Matching a wanted band gap for SnSiO4 (Cmmm) by adjusting the strain along [100] under uniaxial stress

Target: a band gap of 1.79 eV for SnSiO4 (Cmmm), give or take 0.01 eV. The setting to find is the strain along [100] under uniaxial stress. Calculations are done with PBE in VASP. The available settings are -1, -0.5, 0, +0.5 and +1 %. There are no runs at any other setting.

The first calculation, at −0.5 %, yields 1.83 eV.

Too high, and one run alone gives no direction. At +0.5 % the result is 1.75 eV.

Draw a straight line through the last two points: it hits the target near 0.00 %. We take 0 %, the closest setting, and get 1.79 eV.

That meets the target of 1.79 eV within the tolerance, which ends the search.